Finding the strain along [0001] under uniaxial stress at which CdS (wurtzite) reaches a target transverse strain

At which strain along [0001] under uniaxial stress does the transverse strain of CdS (wurtzite) reach 0.69 %, within 0.07 %? This section answers the question with PBEsol calculations in the unnamed code. Calculations are available only at -2, -1, +1 and +2 %.

Beginning at +2 %, the calculation returns -0.64 %. It is known that a crystal that is stretched in one direction usually shrinks across it. Given a result that is too low, the search continued with +1 %, which gave -0.32 %. A straight line through the last two runs reaches the target at about -2.2 %. The nearest available setting is -2 %, which gives 0.66 %. This satisfies the tolerance around the target 0.69 %, and the search concludes after three runs.